Setting the biaxial strain in the (001) plane to hit a target density for SiGe2 (I4_1/amd)

To find the biaxial strain in the (001) plane that gives SiGe2 (I4_1/amd) a density of 4.064 g/cm³ (within 0.008 g/cm³), I ran CP2K with PBE at several settings. Keep in mind that the settings are limited to 0, +1, +2 and +3 %.

I started at 0 %. That gave 4.221 g/cm³. So far the value is too high. Since stretching a crystal usually lowers its density, the next setting should be +2 %. It gives 4.114 g/cm³. Drawing a straight line through the last two points gives about +2.9 %. The closest I could run was +3 %, which gave 4.064 g/cm³. This lies within the tolerance of the target. The search took three runs.